Which of 13 crystals of space group P4mm has a maximum zone-centre phonon frequency without LO shift of 443 cm⁻¹, within 20 cm⁻¹? We calculate the maximum zone-centre phonon frequency without LO shift for one candidate at a time, with MACE-MPA-0+D3(BJ) in MACE 0.3.16.

Earlier calculations give the bulk modulus of each candidate. The table lists them.

```
candidate    bulk modulus (GPa)
MgSn3O4                      48
TlSbO2                       22
ZnPb3O4                      36
Ba2TaGaN4                   112
Bi2IBrO2                     29
MgSn5O6                      51
Cs3TaNb2O9                   63
BaCaTi2O6                   126
ScAl2GaN4                   221
CaTi3Pb2O9                   95
Cu2Bi2SeSO2                  92
Cu2ICl                       30
MgPbO2                       46
```

Among crystals of space group P4mm, a higher bulk modulus mostly goes with a higher maximum zone-centre phonon frequency without LO shift, as earlier results show. This guides our next pick.

1. The search begins with ScAl2GaN4, at a maximum zone-centre phonon frequency without LO shift of 714 cm⁻¹.
2. This is too high. So we pick a crystal with a lower bulk modulus: BaCaTi2O6, with 126 GPa. It gives 762 cm⁻¹.
3. Against expectation, BaCaTi2O6 takes us further from the target. Other factors besides the bulk modulus matter. We keep searching. We need a lower value, so we move to a lower bulk modulus. ZnPb3O4 has 36 GPa and gives 479 cm⁻¹.
4. A straight line through the two latest results points to a bulk modulus near 25 GPa. The remaining candidate closest to this is TlSbO2 (22 GPa). The calculation yields 426 cm⁻¹.

This is within the tolerance of the target, and the search stops after four runs.